## Picking one of the crystals of two elements by its bulk modulus

Which of 8 crystals of two elements has a bulk modulus of 88 GPa, within 4 GPa? We calculate the bulk modulus with r2SCAN+D4 in VASP 6.6.1, one candidate at a time.

We already know the volume per atom of each candidate from earlier calculations:

| candidate | volume per atom (Å³) |
|---|---|
| SeS3 (Im-3m) | 18.112 |
| MgO (zinc blende) | 11.755 |
| As2Se3 (C2/m) | 24.254 |
| MgSe (zinc blende) | 25.937 |
| BeO (zinc blende) | 6.811 |
| MgCl2 (R-3m) | 22.189 |
| In2Au (antifluorite) | 23.405 |
| ZnTe (zinc blende) | 28.187 |

We can lean on earlier results for crystals of two elements. In those, crystals with a larger volume per atom mostly had a lower bulk modulus. The choice follows this trend.

The first candidate is MgSe. Its bulk modulus comes out as 51 GPa. Too low. The next candidate should have a smaller volume per atom. We choose MgCl2, whose volume per atom is 22.189 Å³, and get 22 GPa. The rule of thumb fails for MgCl2. Its result is further from the target. Other things matter besides the volume per atom. We go on. We are below the target. So we look for a smaller volume per atom. MgO, at 11.755 Å³, gives 131 GPa. From the last two results, a straight line points to a volume per atom of roughly 15.871 Å³. We take SeS3, with 18.112 Å³, as the closest. It gives 90 GPa. This is the crystal we were looking for.